The task was to find, by calculation with HSEsol in VASP, the thickness of a film with (11-20) faces at which Cd2TeSe (P3m1) has an ionisation energy of 6.33 eV within 0.01 eV. The relaxation of the structures was done separately, with PBE, before these calculations. Keep in mind that we can run it at 4.5, 6.8, 9.1 and 11.3 Å, and at no other setting.

The first run was at 9.1 Å, with a result of 6.19 eV. That is too low, and from one run alone it isn't clear which way to go, so the second run was at 6.8 Å. It gave 6.21 eV. That is an improvement, but not yet enough, so the next setting was 4.5 Å, further in the same direction. It gave 6.33 eV. That meets the target within the tolerance, so there was no need to go further. In all, the search used three runs.